Finding the biaxial strain in the (100) plane that gives HgCl (I4/mmm) the wanted strain normal to the plane

The question was which biaxial strain in the (100) plane brings the strain normal to the plane of HgCl (I4/mmm) to 1.916 %, give or take 0.400 %. I answered it with SevenNet-0+D3(BJ) runs in SevenNet 0.13.0. The calculations can only be done at -2, -1, +1 and +2 %, so those are the values to pick from.

I began with a run at +2 %. It came out at -3.803 %. So far the value is too low. Since a crystal that is stretched in a plane usually gets thinner across it, the next setting should be -1 %. It gives 1.783 %. This lies within the tolerance of the target. The search took two runs.